## Finding the biaxial strain in the (010) plane that gives HfTi3Si3Ge (Pm) a target volume per atom

I searched for the biaxial strain in the (010) plane that gives HfTi3Si3Ge (Pm) a volume per atom of 16.07 Å³, accepting a deviation of 0.04 Å³. All runs used rSCAN with VASP. No settings other than 0, +1.2, +2.4 and +3.6 % can be used for the runs.

At 0 %, the calculation gives 15.61 Å³.

Because stretching a crystal usually gives it more volume, and the current value is too low, the appropriate next step is +2.4 %. The run there gives 16.08 Å³.

With the result inside the tolerance, the search stops at this point.